### The volume per atom of K2BiSbF12 (Cmmm) as a function of strain along [100] under uniaxial stress

To determine the strain along [100] under uniaxial stress that gives K2BiSbF12 (Cmmm) a volume per atom of 18.036 Å³ (within 0.020 Å³), I performed calculations with PBE+D3(BJ) in CP2K 2026.2. The available data are limited to the settings -1.5, 0, +1.5 and +3 %.

A first calculation at +3 % yields 18.205 Å³. It is known that stretching a crystal usually gives it more volume. With the current value too high, this points me towards 0 %, where the result is 17.923 Å³. The straight line through the previous two results meets the target near +1.2 %. I chose +1.5 % as the closest setting and obtained 18.035 Å³. This lies within the tolerance of the target, so I end the search here, after three runs.